The task is to find, among 10 crystals of space group R-3m that contain sulfur, one whose band gap is 2.2 eV to within 0.1 eV. Each candidate is calculated separately with r2SCAN in GPAW 26.7.0. The structures used here come from an earlier relaxation with PBEsol. The mean atomic mass of every candidate is already known and is listed below.

```
candidate  mean atomic mass (u)
PbSnS2                       98
Mg2SeS                       40
CdSnS2                       74
MgPbS2                       74
NaPt2S3                      85
KYS2                         48
NaLuS2                       66
KLaS2                        61
BaMgS2                       56
Ge2SeS                       64
```

For crystals of space group R-3m that contain sulfur, earlier results show that mean atomic mass and band gap mostly move in opposite directions: a higher mean atomic mass usually means a smaller band gap. The choice follows from this.

1. The first candidate is PbSnS2, with a band gap of 0.0 eV.
2. The value falls short of the target, which points to a crystal with a lower mean atomic mass. Ge2SeS has 64 u, and its calculation gives 0.0 eV.
3. The result is below the target. We therefore turn to a crystal with a lower mean atomic mass, namely Mg2SeS (40 u), and obtain 2.7 eV.
4. A linear estimate based on the last two results points to a mean atomic mass of about 44 u. We take KYS2, whose mean atomic mass of 48 u is closest among those left, and get 2.7 eV.
5. The value exceeds the target, which points to a crystal with a higher mean atomic mass. BaMgS2 has 56 u, and its calculation gives 2.2 eV.

The search is therefore complete after five runs, and this crystal is the answer.